### Volume per atom screening across crystals that contain zinc

Which of these 11 crystals that contain zinc reaches a volume per atom of 18.0 Å³, to within 0.5 Å³? Candidates were calculated one by one, PBE in VASP. Mean atomic mass is available for all candidates beforehand:

```
candidate,mean atomic mass (u)
CsZn2 (cubic Laves),87.9
ZrNbZn2 (Amm2),78.7
ZnGeO2 (P3m1),42.5
ZrHfZn2O6 (P4/mmm),49.6
BaSr7Zn4S12 (Pm),58.2
Lu2Zn3In3 (Pmm2),111.3
Zn5Ge (R32),66.6
Zn2Al3Co8 (R3c),52.6
ZnO (Pm-3n),40.7
ZnNiPCl (I-4m2),47.6
ZnCdGeO4 (Pmma),44.9
```

For crystals that contain zinc, previous results show a trend: higher mean atomic mass, mostly larger volume per atom. The choice of candidates follows it. The first run, for Zn5Ge, gives 17.1 Å³. Since the value is too low, a higher mean atomic mass is needed. ZrNbZn2, with 78.7 u, gives 17.8 Å³. That is close enough to 18.0 Å³ to be within the tolerance, so this crystal is the one sought.